The target is a density of 5.23 g/cm³ for SiGeSnN4 (Pm), within 0.02 g/cm³. To find the biaxial strain in the (100) plane that gives it, runs with PBEsol in VASP were made. Runs are restricted to -3.6, -2.4, -1.2 and 0 %, and no intermediate settings can be computed.

With the first setting, 0 %, the value is 5.06 g/cm³. So far the value is too low. Since stretching a crystal usually lowers its density, the next setting lies on the side that corrects this, and -1.2 % gives 5.13 g/cm³.

A straight line through the last two runs reaches the target at about -2.9 %. The nearest available setting is -2.4 %, which gives 5.20 g/cm³. The last step went the right way but not far enough, so the next run is at -3.6 %, further on. It gives 5.28 g/cm³. Here no available setting meets the tolerance. The target of 5.23 g/cm³ falls between the results for the adjacent settings -3.6 % and -2.4 %. The closest result is 5.20 g/cm³, from -2.4 %. On a straight line between the two, the target would lie at about -2.9 %.